**Identifying a crystal with a prescribed band gap among crystals that contain zinc**

We searched among 13 crystals that contain zinc for one with a band gap of 1.782 eV, within 0.070 eV, calculating the band gap with WC in GPAW for one candidate at a time. All calculations were performed on structures that had previously been relaxed with r2SCAN. As a guide to the search, the table below lists the mean atomic mass of each candidate, which is already known.

| candidate | mean atomic mass (u) |
|---|---|
| Ti3ZnCdO8 (R3m) | 35 |
| Sr2ZnAs2 (I4/mmm) | 78 |
| ZnCdTe2 (P3m1) | 108 |
| CaZn2P2 (P-3m1) | 47 |
| Sr2ZnN2 (I4/mmm) | 54 |
| Zn3TlAs2P (P-6m2) | 83 |
| MgZn4CdTe6 (Cm) | 97 |
| ZnSb (P6/mmm) | 94 |
| Zn2CdSeS2 (P3m1) | 64 |
| ZnAg2SiO4 (Pc) | 47 |
| Ca4ZnBi (P4mm) | 72 |
| HgZnTe2 (R3m) | 130 |
| HfZnO3 (R-3) | 58 |

Earlier results for crystals that contain zinc show that those with a higher mean atomic mass mostly have a smaller band gap, and this trend guided the choice among the candidates. For the first candidate, Sr2ZnAs2, we obtain a band gap of 0.336 eV. The value falls short of the target, and we therefore selected Ti3ZnCdO8, whose mean atomic mass of 35 u is lower. Its calculation gives 1.801 eV. Its value matches the target of 1.782 eV within the tolerance, so this is the crystal that was sought.